Biaxial strain in the (001) plane and the minimum optical phonon frequency of MoGe2 (I4/mmm)

At which biaxial strain in the (001) plane does the minimum optical phonon frequency of MoGe2 (I4/mmm) equal 185 cm⁻¹, within 1 cm⁻¹? The question is answered by PBEsol calculations in CP2K. Calculations can be carried out only at the following settings: -1, -0.5, 0, +0.5 and +1 %.

Starting at 0 %, the calculation gives 182 cm⁻¹.

With the value too low and the trend unknown, the next run is placed at -0.5 %, giving 186 cm⁻¹.

This meets the target: at -0.5 % the value is 186 cm⁻¹, after two runs.

An interpolation between the runs gives about -0.375 % for exactly 185 cm⁻¹.